Calculations with the unnamed plane-wave code, using r2SCAN, are employed to determine the biaxial strain in the (001) plane at which the density of MgZnO2 (Cmmm) equals 4.029 g/cm³ to within 0.007 g/cm³. Calculations are, however, available only at -1.6, -0.8, 0, +0.8 and +1.6 %, so the answer must be drawn from these settings alone.

Starting at -1.6 %, one obtains 4.163 g/cm³.

Because stretching a crystal usually lowers its density, a value that is too high indicates which side of the range to explore. The next run, at -0.8 %, yields 4.130 g/cm³.

On a linear estimate, the target should be met at approximately +1.65 %. The closest setting on offer is +1.6 %, and there the result is 4.028 g/cm³.

With the target met to within the tolerance, nothing further is required.